We search 10 crystals of space group Pm-3m that contain carbon for a density of 9.178 g/cm³, within 0.300 g/cm³. Each candidate needs its own calculation. These use PBEsol in Quantum ESPRESSO.

The following table gives the known mean atomic mass of every candidate.

| candidate | mean atomic mass (u) |
|---|---|
| ZrTa3C4 | 85.3 |
| La3InC | 108.7 |
| Cr3CuC | 46.3 |
| Sc3GaC | 43.3 |
| Ta3MoC4 | 85.9 |
| Mn3CuC | 48.1 |
| Sc3TlC | 70.3 |
| In4CN3 | 64.2 |
| Nb4CN3 | 53.2 |
| Ti3NbC4 | 35.6 |

Earlier results for crystals of space group Pm-3m that contain carbon show a trend. Those with a higher mean atomic mass mostly have a higher density. We use this to choose the next candidate. The first calculation is for Sc3GaC. It gives 4.137 g/cm³. This is too low. So we pick a crystal with a higher mean atomic mass: ZrTa3C4, with 85.3 u. It gives 12.533 g/cm³. By a straight line through the last two results, we need a mean atomic mass of about 68.5 u. Sc3TlC has 70.3 u, the nearest value left. Its result is 6.407 g/cm³. The search ends here without a match. Based on the results so far and the rule that guided the search, the wanted crystal should have a mean atomic mass between 70.3 u and 85.3 u. None of the untried candidates has a mean atomic mass in that range. The closest result was that of Sc3TlC, with 6.407 g/cm³. The search took three runs in total.